Using LAK in VASP 6.6.1, we calculate the band gap of one candidate at a time, looking among 11 crystals that contain gallium for one that gives 1.582 eV within 0.090 eV. The structures used here were relaxed beforehand with r2SCAN, another method.

Before starting, it helps to list what we already know: the mean atomic mass of every candidate.

```
candidate           mean atomic mass (u)
Sc2AlGa2N5 (R3m)                   32.64
GaIn2SbP2 (Imm2)                   80.51
ZrGa2 (Cmcm)                       76.89
ScGaN2 (C2/m)                      35.67
Ga2InBN4 (P3m1)                    40.14
LiGaSiO4 (C2/m)                    24.11
AgGaS2 (P-4m2)                     60.43
Sr3Ga2Se6 (I4/mmm)                 79.65
AlGa4P5 (R3m)                      46.07
AlGaInP3 (P3m1)                    50.74
Ga2PbH2 (P-3m1)                    69.73
```

Earlier results tell us something helpful about crystals that contain gallium: those with a higher mean atomic mass mostly have a smaller band gap. We let this guide the search.

1. We start with GaIn2SbP2. The calculation gives 1.137 eV.
2. We are below the target, so we go to ZrGa2, whose mean atomic mass of 76.89 u is lower. This gives 0.000 eV.
3. The result for ZrGa2 moved away from the target, against the rule of thumb. So the mean atomic mass is not all that counts, and we go on with the search. We are below the target, so we go to AlGaInP3, whose mean atomic mass of 50.74 u is lower. This gives 1.982 eV.
4. If the mean atomic mass and the result were linked by a straight line, the target would sit at about 56.02 u. We choose AgGaS2, whose mean atomic mass of 60.43 u is closest, and get 1.530 eV.

This crystal matches the target closely enough, and the search is complete.